I looked for the biaxial strain in the (001) plane at which the mean nearest-neighbour distance of Mg2Zn3O5 (Cm) hits 1.977 Å (tolerance 0.001 Å), using r2SCAN in VASP. Runs are only available at -2.4, -1.2, 0, +1.2 and +2.4 %.

The first run, at +1.2 %, gives 1.972 Å. Since stretching a crystal usually moves its atoms apart and the value so far is too low, +2.4 % is the next setting to try. It gives 1.977 Å. Close enough to 1.977 Å, so that ends the search after two runs.